The volume per atom of YCuSeO (P4/nmm) was to be brought to 15.5 Å³, within 0.1 Å³, by choice of the share of Se replaced by S. The runs used r2SCAN in the unnamed plane-wave code. No runs were possible between or beyond the listed settings, which were 0, 25, 50, 75 and 100 %.

The search began at 50 %, which gave 15.8 Å³. The value was too high. With only one run, the direction was unknown, so a second run followed at 75 %, giving 15.5 Å³. This was within the tolerance, and the search ended after two runs.